Adjusting thickness of a film with (11-20) faces to reach a set mean nearest-neighbour distance for ZnInAsSe (R3m)

For ZnInAsSe (R3m), the thickness of a film with (11-20) faces that gives a mean nearest-neighbour distance of 2.4794 Å, within 0.0010 Å, is sought here with r2SCAN in the unnamed code. Calculations can be carried out only at the following settings: 4.2, 8.3, 12.5 and 16.7 Å.

The search starts at 8.3 Å, which gives 2.4753 Å.

A second run at 12.5 Å is needed, as the value is too low and one point does not show the direction. It gives 2.4795 Å. The search is complete, since this value is within the tolerance.